Matching a set lattice parameter a for In2SbAs (P-4m2) by varying the share of In replaced by Al

The lattice parameter a of In2SbAs (P-4m2) is calculated at several values of share of In replaced by Al with PBEsol in GPAW 26.7.0, until it reaches 4.44 Å to within 0.01 Å. Calculations are available only at 0, 25, 50, 75 and 100 %.

The search begins at 75 %, which gives 4.25 Å. The value is below the target. One run alone does not indicate the direction, so a second is made at 25 %, giving 4.38 Å. On a linear estimate from the two latest runs, the target lies near 2 %. The nearest setting is 0 %, giving 4.44 Å. That is close enough to the target of 4.44 Å, and the search stops after three runs.